### A search over crystals that contain silicon for a set minimum direct gap

The task is to find, among 13 crystals that contain silicon, a crystal whose minimum direct gap is 6.2 eV. A deviation of 0.2 eV is allowed. The calculations use r2SCAN0 in VASP, one crystal after another. Structure relaxation was done earlier, with PBE. Each candidate comes with a known mean atomic mass, shown in the table.

| candidate | structure | mean atomic mass (u) |
|---|---|---|
| HfSi2N4 | I-42d | 42 |
| ZrTiSi2O8 | P1 | 27 |
| Si7Ge3 | R3m | 41 |
| Mg2TiSiO6 | R3 | 22 |
| Si2PbN4 | I-42d | 46 |
| ZrSiGeO6 | P2 | 32 |
| SiO2 | rutile | 20 |
| HfSi2GeO8 | I-4m2 | 36 |
| Si2GeN4 | I-42d | 26 |
| Si3PbC4 | P3m1 | 42 |
| HfSi2SnO8 | I-4m2 | 40 |
| Mg6SiO8 | P6_3mc | 20 |
| GeSiC2 | P-4m2 | 31 |

Earlier results for crystals that contain silicon show that those with a higher mean atomic mass mostly have a smaller minimum direct gap. We use this to choose the next candidate. First we calculate HfSi2N4. This gives 5.5 eV. The result lies below the target. So we turn to HfSi2SnO8, which has a lower mean atomic mass of 40 u. Its value is 5.5 eV. Too low. We move to a lower mean atomic mass and choose HfSi2GeO8 (36 u). This gives 4.0 eV. The value for HfSi2GeO8 went away from the target. The mean atomic mass is clearly not the only factor. The search continues. We are too low. A crystal with a lower mean atomic mass should help. Si2GeN4 has 26 u and gives 5.8 eV. By a linear estimate, the target needs a mean atomic mass of about 24 u. The nearest crystal left is Mg2TiSiO6, with 22 u. Its value is 6.2 eV. So this is the crystal we wanted. The search took five runs.